Which of 10 crystals of space group P6_3/mmc that contain sulfur has a density of 5.55 g/cm³, to within 0.20 g/cm³? The density is calculated for one candidate at a time, with PET-OMat-S in UPET 0.3.1. The following table gives the known mean atomic mass for each candidate.

```
candidate	mean atomic mass (u)
BaTiS3	56.3
AlCuS2	38.7
Li2S	15.3
NaNbS2	45.0
BaZrS3	64.9
ScTlS2	78.4
Hf2S	129.7
BaHfS3	82.4
BaSnS3	70.4
TaPbS2	113.1
```

In earlier results for crystals of space group P6_3/mmc that contain sulfur, crystals with a higher mean atomic mass have usually had a higher density. The search makes use of this trend.

1. The search begins with BaTiS3, for which the result is 4.00 g/cm³.
2. This is too low, so the next candidate should have a higher mean atomic mass: ScTlS2, with 78.4 u. It gives 5.53 g/cm³.

The search ends with ScTlS2, whose value of 5.53 g/cm³ is within the tolerance.